Which of 13 tantalum-doped crystals that contain nitrogen has a change in volume per atom of -0.681 %, within 0.060 %? The change in volume per atom is calculated for one candidate at a time, with PET-OMat-S in UPET. Earlier calculations give the distance to the site's neighbours for each candidate, as shown below.

```
candidate  crystal structure                                                               defect  mean distance to neighbours (Å)
HfNbCN                   R3m                                           Ta-doped, cell of 28 atoms                             2.24
ZrHfN2                P4/mmm  Ta-doped, −0.8% biaxial strain in the (001) plane, cell of 32 atoms                             2.23
Hf4CN                   Cmmm                                           Ta-doped, cell of 24 atoms                             2.20
Hf5TiN6                P-3m1                                           Ta-doped, cell of 48 atoms                             2.24
ZrN                rock salt                                           Ta-doped, cell of 54 atoms                             2.25
NbVN2                   Pmm2                                           Ta-doped, cell of 32 atoms                             2.18
Zr2HfN3                P-3m1                                           Ta-doped, cell of 24 atoms                             2.25
Hf3C2N                  Immm                                           Ta-doped, cell of 30 atoms                             2.27
Hf4CN3                  Cmmm                                           Ta-doped, cell of 32 atoms                             2.27
Hf2Nb2CN3                 Pm                                           Ta-doped, cell of 32 atoms                             2.24
NbN                NiAs type                                           Ta-doped, cell of 36 atoms                             2.21
Mg3WN4                Pmn2_1                                           Ta-doped, cell of 32 atoms                             1.95
Hf2TiNbN4               P2/m                                           Ta-doped, cell of 32 atoms                             2.20
```

For tantalum-doped crystals that contain nitrogen, earlier results indicate that a larger distance to the site's neighbours mostly goes with a smaller change in volume per atom, and the choice of candidates is guided by this.

For Ta-doped ZrHfN2, taken first, the result is -0.410 %.

The result exceeds the target. The next candidate therefore has a larger distance to the site's neighbours: Ta-doped Hf3C2N (2.27 Å), which gives -0.695 %.

The result falls within the tolerance, and the search among the crystals stops here after two runs.